Which of 13 crystals of three elements has a maximum zone-centre phonon frequency without LO shift of 574 cm⁻¹, within 30 cm⁻¹? I calculate the maximum zone-centre phonon frequency without LO shift with PBE in VASP 6.6.1, one candidate at a time.

For each candidate, the volume per atom is known from earlier work, and I collect the values in the following table.

| candidate | structure | volume per atom (Å³) |
|---|---|---|
| Nb2CN | P-3m1 | 10.95 |
| NaIO4 | I4_1/a | 15.01 |
| OsAsP | Pmn2_1 | 16.17 |
| K3TiF7 | P4/mbm | 17.01 |
| CaWO4 | I4_1/a | 13.56 |
| Al2PtIr | P4/mmm | 14.28 |
| InAuSb2 | P3m1 | 32.80 |
| IrRu3O8 | Cmmm | 10.72 |
| ZnPtF6 | R-3 | 13.26 |
| NiPtTe2 | P-3m1 | 20.44 |
| Mg4Te3Se | P3m1 | 32.46 |
| Si2PbN4 | I-42d | 12.05 |
| Si2PbC3 | Imm2 | 12.72 |

I choose the candidates using a trend from earlier results: among crystals of three elements, the maximum zone-centre phonon frequency without LO shift is mostly lower where the volume per atom is larger.

For Si2PbN4, the first candidate, I get a maximum zone-centre phonon frequency without LO shift of 890 cm⁻¹. This is too high, so I take a crystal with a larger volume per atom next: NiPtTe2, whose volume per atom is 20.44 Å³. It gives 181 cm⁻¹. A straight line through the last two results puts the target at a volume per atom of about 15.79 Å³. Of the candidates left, OsAsP comes nearest (16.17 Å³), and it gives 465 cm⁻¹. I draw a straight line through the last two points and read off a volume per atom of about 14.53 Å³. Among those left, Al2PtIr (14.28 Å³) is nearest, and I get 383 cm⁻¹. With Al2PtIr I am further from the target than before, against the rule of thumb. Volume per atom is not all that matters here, and I keep searching. Since the value is too low, I move to ZnPtF6, whose volume per atom is smaller at 13.26 Å³. The result is 584 cm⁻¹. It matches the target of 574 cm⁻¹ within the tolerance, so this is the crystal I was looking for.